At which share of As replaced by N does the volume per atom of GaIn5As6 (Cm) come to 23.4 Å³, within 0.7 Å³? This is found out here by a series of calculations with PBE, carried out in VASP. For this question, the settings at which runs can be carried out are 0, 33.3, 66.7, 83.3 and 100 %, and no others.

First, the calculation is run at 66.7 %, giving 18.9 Å³. So far the value is too low. One run is not enough to show which way to go, so the calculation is repeated at 100 %, giving 15.3 Å³.

From the last two runs, a straight line gives about 25 % for the target. The closest available setting, 33.3 %, is chosen, and 23.3 Å³ is found. The result is close enough to the target, 23.4 Å³, and no further runs are needed. In total, three runs were made.